This report tracks a search for the pressure that brings the mean nearest-neighbour distance of MoPbO3 (cubic perovskite) to 2.1394 Å within 0.0010 Å, using PET-OMAD-S in UPET. Only the settings 0, 2, 4 and 6 GPa are available for runs.

Run 1 at 0 GPa gives 2.1534 Å. The value so far is too high. Since pressure usually brings the atoms closer together, the next run used 2 GPa, which gave 2.1463 Å. A straight line through the last two runs reaches the target at about 3.9 GPa. The nearest available setting, 4 GPa, gives 2.1396 Å. The target, 2.1394 Å, is met within tolerance. Search complete.